The question here is the strain along [0001] under uniaxial stress at which Al5GaN6 (P3m1) attains a band gap of 3.539 eV, within 0.020 eV, and it is answered by calculations with revPBE in SIESTA 5.4.2. All structures had first been relaxed with PBEsol. Runs could be performed at -2.4, -1.2, 0, +1.2 and +2.4 % and at no other settings.

The search begins at 0 %, which gives 3.654 eV.

Since the value is too high and a single run gives no direction, a second one follows at -1.2 %, yielding 3.771 eV.

On a straight line through the two latest results, the target falls at about +1.2 %, and the run at +1.2 %, the nearest available setting, gives 3.526 eV.

The result falls within the tolerance, which concluded the search.